### Thickness of a film with (001) faces and the surface energy of WSiGe (Cmcm)

For WSiGe (Cmcm), the question is which thickness of a film with (001) faces gives a surface energy of 2.20 J/m² within 0.01 J/m². Each run is an LDA calculation in GPAW. The entries for this crystal cover 4.6, 6.9, 9.2 and 11.5 Å and no other settings.

The first run, at 9.2 Å, gives 2.27 J/m². Too high so far. A second run at 6.9 Å fixes the direction and gives 2.25 J/m². The last step went the right way but not far enough, so 4.6 Å is next. It gives 2.20 J/m². This value is close enough to 2.20 J/m², so no further runs are needed. Total: three runs.